Share of V replaced by Ti required for a given maximum atomic spin moment of VO2 (P4_2/mnm)

This search looks for the share of V replaced by Ti that gives VO2 (P4_2/mnm) a maximum atomic spin moment of 1.05 μB, allowing 0.01 μB. All runs are done in VASP 6.6.1 with r2SCAN. For this search, runs are limited to 0, 25, 50 and 75 %.

Starting point: 75 %, with a result of 0.97 μB. Because the starting setting lies at the edge of the range and its result is too low, the remaining settings all lie on one side. Of these, 50 % is run next and yields 1.05 μB. That lies within the tolerance, so no further run is needed. Total: two runs.